## Searching crystals that contain molybdenum for a target density of states near the Fermi level

The task is to find which of 9 crystals that contain molybdenum has a density of states near the Fermi level of 0.384 states/eV per atom, within 0.020 states/eV per atom. The density of states near the Fermi level is calculated for one candidate at a time, with r2SCAN-L in VASP. Earlier calculations supply the volume per atom. The table gives it for every candidate.

```
candidate    structure  volume per atom (Å³)
Ta2VMo3         P4/mmm                 16.07
HfMo2      cubic Laves                 18.02
HfMoSi2C4         P3m1                 12.31
MoSi2             Cmcm                 13.70
TaWMo4            Cmmm                 16.18
VMo               Cmmm                 14.56
HfMo2N            Cmmm                 14.62
MoP           P6_3/mmc                 14.62
W3Mo2C5          P-6m2                 10.51
```

The candidates are crystals that contain molybdenum. For such crystals that contain molybdenum, earlier results link a larger volume per atom with a higher density of states near the Fermi level in most cases. The choice relies on this link. HfMo2N is calculated first. Its density of states near the Fermi level is 0.771 states/eV per atom. The result is too high. Next comes W3Mo2C5, with a smaller volume per atom of 10.51 Å³. Its value is 0.173 states/eV per atom. The last two results suggest, on a straight line, a volume per atom of about 11.96 Å³. The nearest candidate still open is HfMoSi2C4 (12.31 Å³). Its result is 0.300 states/eV per atom. The last two results define a straight line. It reaches the target at a volume per atom of roughly 13.50 Å³. MoSi2, at 13.70 Å³, is the nearest remaining crystal. It yields 0.385 states/eV per atom. It matches the target of 0.384 states/eV per atom. The search stops after four runs.